Share of Ni replaced by Co needed for a target Poisson's ratio in Al7Ni5Pt2 (P2/m)

Task: find the share of Ni replaced by Co at which the Poisson's ratio of Al7Ni5Pt2 (P2/m) reaches 0.3709, within 0.0020. Calculations with SevenNet-l3i5 in SevenNet. Runs are available only at 0, 60, 80 and 100 %.

Initial setting 60 %, result 0.3957. High by more than the tolerance. Second point at 100 %: 0.3705. The result is close enough to 0.3709. Search ends. For reference: 0.3709 exactly at about 99.4 % (interpolated).